### Screening crystals that contain silicon for a target density

This memo reports a search among 12 crystals that contain silicon for one with a density of 5.54 g/cm³, to within 0.10 g/cm³. Candidates are calculated one after another with PET-OMAD-S using UPET.

Each candidate's mean atomic mass is available beforehand, as listed here.

| candidate | mean atomic mass (u) |
|---|---|
| Si7Ge4C3 (Imm2) | 37.37 |
| CoNi3Si8 (Pm-3m) | 38.31 |
| SiC (P-3m1) | 20.05 |
| ZrTi2MoSi4 (Pm) | 49.41 |
| CaSi2 (R-3m) | 32.08 |
| Nb2Si4Ge3C3 (P3m1) | 46.01 |
| ZnHgSiSe2S2 (C2) | 73.73 |
| TiMoSi4 (F222) | 42.69 |
| Zr2HfMoSi4 (Pmmm) | 71.15 |
| CdSiN2 (R3m) | 42.13 |
| Si2GeSn2C3 (R3m) | 50.28 |
| SiSn (P6_3/mmc) | 73.40 |

Among crystals that contain silicon, a higher mean atomic mass has mostly gone with a higher density in earlier results, and the search uses this as a guide.

Starting with TiMoSi4 gives a density of 5.25 g/cm³.

Next, Nb2Si4Ge3C3, picked for its higher mean atomic mass of 46.01 u because the last value was too low. It returns 4.67 g/cm³.

The result for Nb2Si4Ge3C3 moved away from the target, against the rule of thumb, so mean atomic mass is not all that counts. The search continues. With the result too low, the search moves to ZrTi2MoSi4, whose mean atomic mass is 49.41 u, a higher value. It yields 5.49 g/cm³.

Since this crystal fits, the search stops after three runs.